For ThPd3 (P6_3/mmc), the question was at which share of Th replaced by Hf its maximum zone-centre vibration frequency would equal 201.16 cm⁻¹, to within 2.00 cm⁻¹. Runs with MACE-MPA-0 in MACE 0.3.16 were made to answer it. Only the settings 0, 25, 50 and 75 % were available for the runs.

The first value obtained, at 0 %, was 165.26 cm⁻¹. At the outermost setting the value was too low. This left the settings on one side only, and of these 25 % was taken next. It gave 174.33 cm⁻¹. That step moved towards the target without reaching it, and a run further on, at 50 %, gave 187.72 cm⁻¹. A linear estimate from the last two runs put the target at about 75 %, so the next run was made at the nearest available setting, 75 %. It gave 202.08 cm⁻¹. The result lay within the tolerance of the target, so the search for 201.16 cm⁻¹ was complete after four runs.